To find the strain along [100] under uniaxial stress giving Si3Ge (Fmm2) a minimum direct gap of 0.66 eV (tolerance 0.02 eV), a series of RPBE calculations was carried out in GPAW. The settings open to calculation are limited to -1, 0, +1 and +2 %.

The search begins at 0 %, which gives 0.49 eV. The result falls short of the target, and a second point is needed to see which way to go. At −1 % the value is 0.65 eV. That is close enough to the target of 0.66 eV, and the search stops after two runs.